## Picking a crystal with a set volume per atom from crystals of three elements

Which of 10 crystals of three elements has a volume per atom of 18.6 Å³, within 0.6 Å³? The volume per atom is calculated for one candidate at a time, with r2SCAN+rVV10 in VASP 6.6.1.

The known values of the mean atomic mass for all candidates are as follows.

| candidate | structure | mean atomic mass (u) |
|---|---|---|
| Mg2TeS | P-4m2 | 52.1 |
| TiNb3N4 | R-3m | 47.8 |
| In2Ge2O5 | P-3m1 | 50.5 |
| Cd4SeS3 | P-43m | 78.1 |
| Y2Ti2O7 | Fd-3m | 35.0 |
| In4AsN3 | P-43m | 72.0 |
| TiSn2Se6 | C2/m | 84.3 |
| Sn3PbO4 | Cm | 78.4 |
| RbNbO3 | cubic perovskite | 45.3 |
| GaBN2 | Amm2 | 27.1 |

For crystals of three elements, earlier results suggest that the mean atomic mass and the volume per atom tend to rise together. Candidates with a higher mean atomic mass are therefore expected to have a larger volume per atom.

The first candidate is TiSn2Se6, and its volume per atom comes out as 25.3 Å³.

Since the value is too high, we turn to In4AsN3, with a lower mean atomic mass of 72.0 u. The result is 18.2 Å³.

This is the crystal that was sought, and no further candidates need to be checked.